Candidates are taken from 11 crystals that contain selenium and calculated one by one with VASP at the r2SCAN0 level, until one has a band gap within 0.090 eV of 3.673 eV. Crystal structures were relaxed with PBE before these calculations.

Mean atomic mass of the candidates, known in advance:

<table>
<tr><th>candidate</th><th>structure</th><th>mean atomic mass (u)</th></tr>
<tr><td>Cd5Te3Se2</td><td>Cm</td><td>110.28</td></tr>
<tr><td>ScBiSb2Te3Se3</td><td>Pm</td><td>111.72</td></tr>
<tr><td>La4ZnHgSe8</td><td>I-4</td><td>103.81</td></tr>
<tr><td>Na2NiH4Se2O10</td><td>P-1</td><td>22.45</td></tr>
<tr><td>Bi2Sb2Te3Se3</td><td>Pm</td><td>128.12</td></tr>
<tr><td>Zn6SeS5</td><td>P3m1</td><td>52.63</td></tr>
<tr><td>Pb8Te3Se4S</td><td>P3m1</td><td>149.27</td></tr>
<tr><td>Sc2Sb2Te3Se3</td><td>Pm</td><td>95.31</td></tr>
<tr><td>HgCdSe2</td><td>P3m1</td><td>117.74</td></tr>
<tr><td>Zn3TeSeS</td><td>P3m1</td><td>72.46</td></tr>
<tr><td>HgPbSe2</td><td>P3m1</td><td>141.43</td></tr>
</table>

In earlier results for crystals that contain selenium, mean atomic mass and band gap mostly move in opposite directions: a higher mean atomic mass means a smaller band gap. This informs which candidate is tried. The search starts with Zn3TeSeS, which gives 2.237 eV. The value is too low. Na2NiH4Se2O10, whose mean atomic mass is lower at 22.45 u, is calculated next and gives 6.071 eV. Fitting a straight line to the last two points gives a mean atomic mass of about 53.73 u. Zn6SeS5, at 52.63 u, is the nearest match left. It yields 3.627 eV. This crystal fits the search, which ends after three runs.